At which thickness of a film with (110) faces does the surface energy of GaP (zinc blende) reach 0.698 J/m², within 0.009 J/m²? We answer this with PBEsol calculations in GPAW. Keep in mind that runs exist for 3.9, 7.8, 11.7 and 15.6 Å only.

We start at 11.7 Å and get 0.870 J/m².

We are above the target. To find out which direction helps, we run at 15.6 Å as well, which gives 0.871 J/m².

The last step went the wrong way, so the next run is on the other side, at 3.9 Å. It gives 0.699 J/m².

The result is within the tolerance, and the search is finished after three runs.